Which of these 11 crystals of four elements has a transverse speed of sound of 2.99 km/s, within 0.06 km/s? We calculate the transverse speed of sound with MACE-MPA-0 in MACE, one candidate at a time.

From earlier calculations we already know the mean nearest-neighbour distance of every candidate. These values are collected in the following table.

| candidate | structure | mean nearest-neighbour distance (Å) |
|---|---|---|
| TiNbWN3 | Pm | 2.146 |
| La2LuScO6 | Pm | 2.143 |
| YSc2InN4 | I-4m2 | 2.260 |
| Y2NbBiO7 | Imma | 2.137 |
| Al2Ga2Sb3As | Pm | 2.591 |
| Mg3Si2GeP6 | P31m | 2.307 |
| MgHfAl2O6 | R3 | 1.918 |
| SiGeSn2O8 | Imm2 | 1.875 |
| Ti3CoRuMo | P4mm | 2.649 |
| NaLi4Ag3S4 | P-43m | 2.624 |
| Na6BiSbO8 | P2 | 2.164 |

For crystals of four elements, earlier results give a useful rule: the mean nearest-neighbour distance and the transverse speed of sound mostly move in opposite directions, so a larger mean nearest-neighbour distance points to a lower transverse speed of sound. We let this guide the search. The search starts at La2LuScO6, and the transverse speed of sound we obtain is 2.60 km/s. To bring the result up, we pick a crystal with a smaller mean nearest-neighbour distance, namely MgHfAl2O6 at 1.918 Å. The calculation gives 3.98 km/s. Drawing a straight line through the two latest results, we expect the target at a mean nearest-neighbour distance of about 2.079 Å. We take Y2NbBiO7, at 2.137 Å, and obtain 3.41 km/s. After three runs, the search ends without a match. The results so far, together with the rule that guided the search, place the wanted crystal at a mean nearest-neighbour distance between 2.137 Å and 2.143 Å, but none of the untried candidates falls in that range. The closest result was that of La2LuScO6, at 2.60 km/s.